# Search over pressure for a target elastic constant C11 in ZnO (zinc blende)

The aim here is to find the pressure at which ZnO (zinc blende) has an elastic constant C11 of 189 GPa, within 3 GPa. The elastic constant C11 was calculated with PBEsol in Quantum ESPRESSO 7.5. The setting can take only the values 0, 5, 10 and 15 GPa, and no other values were available for the calculations.

The search begins at 0 GPa, with a result of 172 GPa. Because the first run was made at an extreme setting and its value came out too low, the search can move in one direction only. With 10 GPa, the result is 207 GPa.

Fitting a straight line to the last two points gives an estimate of about 4.9 GPa. The next run is at the nearest available setting, 5 GPa, and gives 190 GPa. With this, the target of 189 GPa is met within the tolerance, and the search is finished after three runs.